### Which biaxial strain in its plane gives CrGeTe3 (single layer) the wanted mean nearest-neighbour distance

The goal is the biaxial strain in its plane that brings the mean nearest-neighbour distance of CrGeTe3 (single layer) to 2.635 Å, with a tolerance of 0.001 Å. The runs use MACE-MPA-0 in MACE. Our setup supports runs at 0, +1.2, +2.4 and +3.6 % only.

The first run, at 0 %, gives 2.616 Å. The current result is too low, and stretching a crystal usually moves its atoms apart. The next run therefore uses +2.4 % and yields 2.635 Å. That is within the tolerance, which ends the search after two runs.